We want to know at which share of Al replaced by Sc the density of AlBN2 (P3m1) comes to 3.482 g/cm³, allowing 0.008 g/cm³ either way. PBEsol calculations in VASP will tell us. In this exercise, calculations are limited to 0, 33.3, 66.7 and 100 %.

We start at 66.7 % and get 3.442 g/cm³. Too low so far. Since one run says nothing about the direction, we add a run at 100 %. It gives 3.481 g/cm³. This lies within the tolerance of the target, so no further runs are needed.